Tuning the minimum direct gap of CdTe (zinc blende) by varying the thickness of a film with (110) faces

Using revPBE+D3 in GPAW, we searched for the thickness of a film with (110) faces at which CdTe (zinc blende) has a minimum direct gap of 1.406 eV, within 0.010 eV. Structural relaxation had been done with PBEsol before these calculations. Only 6.9, 9.2, 11.5 and 13.8 Å are available as settings for the runs.

A first calculation at 9.2 Å yields 1.630 eV. Since the result is too high, we tried 6.9 Å to see the trend. It gives 1.692 eV. Since the result moved away from the target, we tried 11.5 Å instead. It gives 1.489 eV. The step was in the right direction but too short. A run at 13.8 Å gives 1.407 eV. The target was 1.406 eV, and this result is within the tolerance. The search ended after four runs.